Search over pressure for a target extinction coefficient at 193 nm of Rb2KNb3O9 (P3m1)

The aim is an extinction coefficient at 193 nm of 0.955 for Rb2KNb3O9 (P3m1), within 0.050, and the pressure needed for it is determined by calculation (r2SCAN, VASP 6.6.1). The choice of setting is confined to 0, 3, 6 and 12 GPa, as runs cannot be performed anywhere else.

A first run was made at 0 GPa, giving 0.705.
The first run used an extreme setting and gave too low a value. The search can therefore proceed in one direction only, and 3 GPa is selected next. The result is 0.740.
The direction of the last step was correct, but it did not go far enough. At 6 GPa, further on, 0.819 was obtained.
A linear estimate from the last two runs places the target near 11.2 GPa. The closest available setting is 12 GPa, where 1.082 was obtained.
No available setting meets the tolerance. The results for the neighbouring settings 6 GPa and 12 GPa enclose the target of 0.955, and the closer of the two is obtained with 12 GPa, at 1.082. Linear interpolation between them places the target at about 9.1 GPa.